Searching films with (101) faces for a target work function

This part of the data set looks for a crystal among 8 films with (101) faces whose work function is 4.71 eV, to within 0.03 eV. Candidates are calculated one after the other with PBEsol in Quantum ESPRESSO. Earlier calculations give the mean nearest-neighbour distance of each candidate, and these values are listed in the following table.

| candidate | crystal structure | film | mean nearest-neighbour distance (Å) |
|---|---|---|---|
| ZnAl4Cu(101) | – | 8 Å, Zn at the surface | 2.50 |
| Na2Au(101) | I4/mcm | 6.6 Å | 2.88 |
| Zr2Rh(101) | I4/mcm | 6.3 Å | 2.66 |
| BaRu2As2(101) | I4/mmm | 7.8 Å | 2.59 |
| NiO(101) | P4_2/mmc | 12.1 Å | 1.84 |
| In2Ni(101) | I4/mcm | 10.3 Å | 2.60 |
| BaMn2SbP(101) | – | 7 Å, Sb at the surface | 2.48 |
| Ca3Co6Sb2As4(101) | – | 11 Å, Sb at the surface | 2.42 |

Earlier results for films with (101) faces show that those with a larger mean nearest-neighbour distance mostly have a smaller work function, and this guided the choice of candidates. Calculating In2Ni(101) first yields a work function of 4.30 eV. Being below the target, this calls for a smaller mean nearest-neighbour distance. The next candidate is therefore Ca3Co6Sb2As4(101), whose mean nearest-neighbour distance of 2.42 Å leads to 4.49 eV. Since the value lies below the target, the search moves to a smaller mean nearest-neighbour distance and takes NiO(101) (1.84 Å), which yields 5.09 eV. The search therefore closed without finding a suitable crystal. Both the rule that guided it and the values obtained so far suggest a mean nearest-neighbour distance between 1.84 Å and 2.42 Å, yet none of the candidates still untried lies within those bounds. The value for Ca3Co6Sb2As4(101), 4.49 eV, was the closest one reached.